**The biaxial strain in the (001) plane at which Al4As3P (Pmm2) reaches a given volume per atom**

This part of the data set asks at which biaxial strain in the (001) plane the volume per atom of Al4As3P (Pmm2) reaches 21.92 Å³, within 0.03 Å³. The answer comes from calculations with GFN1-xTB in tblite. The data set contains runs for 0, +1, +2 and +3 %, and for no other settings.

Starting at 0 %, the calculation gives 21.54 Å³. The value so far is too low. Since stretching a crystal usually gives it more volume, the next run uses +1 %, which gives 21.71 Å³. The last two runs define a straight line that meets the target at about +2.2 %. The nearest setting available is +2 %, where the calculation gives 21.86 Å³. The direction was right, but the step was too short. The next run, at +3 %, gives 22.00 Å³. No available setting gives a result close enough to 21.92 Å³. The target lies between the results of two neighbouring settings, +2 % and +3 %, and neither is within the tolerance. +2 % comes closest, with 21.86 Å³. On a straight line between the two results, the target falls at about +2.4 %.